Which of the crystals of space group P3m1 that contain sulfur comes closest to a target bulk modulus?

Among 13 crystals of space group P3m1 that contain sulfur, one with a bulk modulus of 44 GPa, within 1 GPa, is to be found. Candidates are calculated one by one with LDA in SIESTA.

The table below lists the formation energy for each candidate, taken from earlier calculations.

| candidate | formation energy (eV/atom) |
|---|---|
| Hg3SeS2 | -0.3071 |
| CdHgSeS | -0.4416 |
| Zr2SeS3 | -1.7126 |
| LiGaS2 | -1.0450 |
| HfSnSe3S | -0.9232 |
| Sn3TeSeS | -0.4785 |
| GeSnSe2S2 | -0.3736 |
| CdCu3S4 | -0.3502 |
| WSeS | -0.8636 |
| Zn3CdTe2SeS | -0.3852 |
| LiInS2 | -0.9883 |
| MgHg2S3 | -0.7000 |
| LiAlS2 | -1.2887 |

We can be guided by a trend seen before in crystals of space group P3m1 that contain sulfur: those with a higher formation energy mostly have a higher bulk modulus.

For the first candidate, MgHg2S3, we obtain a bulk modulus of 64 GPa.

Too high. We therefore choose LiAlS2, whose formation energy is lower (-1.2887 eV/atom), and find 49 GPa.

Since the value is too high, we look for a lower formation energy. Zr2SeS3, at -1.7126 eV/atom, gives 45 GPa.

This is the crystal we were looking for, so the search ends after three runs.